Search over biaxial strain in the (010) plane for the mean nearest-neighbour distance of SnPb2Te2Se (Imm2)

Search over biaxial strain in the (010) plane for SnPb2Te2Se (Imm2). Target mean nearest-neighbour distance: 3.050 Å ± 0.002 Å. Method PBEsol, program VASP 6.6.1. We can compute at -1.6, -0.8, 0, +0.8 and +1.6 %, and at no setting in between.

The first calculation, at 0 %, returns 3.081 Å. Current result: too high. Because stretching a crystal usually moves its atoms apart, −0.8 % is the setting to try next. The run gives 3.066 Å. The last two runs put the target at about −1.65 % on a straight line. The closest setting, −1.6 %, gives 3.049 Å. That meets the target of 3.050 Å within tolerance. Search closed after three runs.